Which of the point defects in crystals that contain tellurium meets the change in volume per atom requirement

Among 14 point defects in crystals that contain tellurium, we look for one whose change in volume per atom equals -2.34 % within 0.20 %. VASP calculates the change in volume per atom at the PBEsol level for one candidate at a time.

For each candidate, the distance to the site's neighbours is known from earlier calculations and appears in the following table.

```json
[
  {"candidate": "CdSiTeC", "crystal structure": "R3m", "defect": "Al-doped, cell of 28 atoms", "mean distance to neighbours (Å)": 1.9994},
  {"candidate": "Cd3HgTe3S", "crystal structure": "Pm", "defect": "I-doped, cell of 32 atoms", "mean distance to neighbours (Å)": 3.0245},
  {"candidate": "GeSnTeSe", "crystal structure": "R3m", "defect": "25% I", "mean distance to neighbours (Å)": 3.0884},
  {"candidate": "ZnCd5Te5Se", "crystal structure": "P3m1", "defect": "As-doped, cell of 36 atoms", "mean distance to neighbours (Å)": 2.5705},
  {"candidate": "Mg3ZnTe2S2", "crystal structure": "Cmm2", "defect": "Br-doped, cell of 32 atoms", "mean distance to neighbours (Å)": 2.8732},
  {"candidate": "ZnHgTeSe", "crystal structure": "R3m", "defect": "Bi-doped, cell of 28 atoms", "mean distance to neighbours (Å)": 2.7544},
  {"candidate": "Mg2Cd4TeSe5", "crystal structure": "P3m1", "defect": "Zn-doped, cell of 48 atoms", "mean distance to neighbours (Å)": 2.5443},
  {"candidate": "PtTe", "crystal structure": "R-3m", "defect": "Sb-doped, +1% biaxial strain in the (0001) plane, cell of 28 atoms", "mean distance to neighbours (Å)": 2.6097},
  {"candidate": "PdTe2", "crystal structure": "CdI2 type", "defect": "P-doped, cell of 27 atoms", "mean distance to neighbours (Å)": 2.4488},
  {"candidate": "ReMoTe2S2", "crystal structure": "Imm2", "defect": "12.5% Bi", "mean distance to neighbours (Å)": 2.9459},
  {"candidate": "Mg2HgTe2Se", "crystal structure": "I-4m2", "defect": "Cu-doped, cell of 30 atoms", "mean distance to neighbours (Å)": 2.5453},
  {"candidate": "Cd3Hg2Te3Se2", "crystal structure": "R3m", "defect": "Ag-doped, cell of 30 atoms", "mean distance to neighbours (Å)": 2.6995},
  {"candidate": "Ge2TeS", "crystal structure": "Pm", "defect": "Bi-doped, −1% biaxial strain in the (001) plane, cell of 32 atoms", "mean distance to neighbours (Å)": 2.9055},
  {"candidate": "Pb4Te3Se", "crystal structure": "P4/mmm", "defect": "16.7% Sb", "mean distance to neighbours (Å)": 3.1940}
]
```

The choice draws on earlier results for point defects in crystals that contain tellurium: where the distance to the site's neighbours is larger, the change in volume per atom is mostly larger as well.

Starting with Pb4Te3Se with 16.7% Sb, we obtain -0.98 %. To bring the value down, we pick a crystal with a smaller distance to the site's neighbours, ReMoTe2S2 with 12.5% Bi at 2.9459 Å. It gives 1.08 %. ReMoTe2S2 with 12.5% Bi breaks the rule of thumb and moves the value away from the target. Other factors besides distance to the site's neighbours clearly matter, so the search proceeds. To bring the value down, we pick a crystal with a smaller distance to the site's neighbours, P-doped PdTe2 at 2.4488 Å. It gives -1.25 %. Above target. Next comes Al-doped CdSiTeC, with a smaller distance to the site's neighbours (1.9994 Å), and the result is -2.20 %. The result lies within the tolerance, so this is the crystal we look for, found after four runs.